Finding a crystal with a given elastic constant C44 among crystals that contain palladium

We searched 11 crystals that contain palladium for one with an elastic constant C44 of 66 GPa, within 3 GPa, computing the elastic constant C44 of each candidate in turn with r2SCAN+rVV10 in VASP.

For each candidate the volume per atom is already known from earlier calculations:

```
candidate,structure,volume per atom (Å³)
Au3Pd,P-6m2,16.75
Hf2Pd,I4/mmm,19.01
Al2AuPd,Heusler,14.91
Ag3Pd,P-6m2,16.40
ScPd3,Cu3Au type,15.60
CuPd,CsCl type,13.13
Zr2Pd,I4/mmm,19.84
CuAgPdSn,F-43m,16.04
HgPd3,Cu3Au type,16.02
InCuAgPd,F-43m,15.87
PdBi2,I4/mmm,24.71
```

Since crystals that contain palladium with a larger volume per atom have mostly shown a lower elastic constant C44 in earlier results, the candidates are chosen with this in mind.

1. The search began with ScPd3, with a result of 93 GPa.
2. The result exceeds the target, so the next choice was Hf2Pd, with its larger volume per atom of 19.01 Å³. It gives 77 GPa.
3. Too high, so a larger volume per atom was needed next. Zr2Pd, with a volume per atom of 19.84 Å³, yields 66 GPa.

The target, 66 GPa, is thus matched within the tolerance, and the search ends with this crystal after three runs.